Here we search for the pressure at which the shear modulus of BP (wurtzite) equals 170.40 GPa to within 0.90 GPa, using PBEsol in Quantum ESPRESSO 7.5. The workflow supports runs at 0, 2, 4 and 8 GPa and at no other settings.

At 4 GPa, the first run gives 168.50 GPa. That is too low, and one run does not tell us which way to go, so we try a second run at 2 GPa. It gives 166.18 GPa. That moved away from the target. The next run is at 8 GPa, on the other side, and gives 172.79 GPa. The target of 170.40 GPa lies between the results for 4 GPa and 8 GPa, which are neighbouring settings, but neither is within the tolerance. The closer one is 4 GPa, with 168.50 GPa. A straight line between the two results reaches the target at about 5.8 GPa.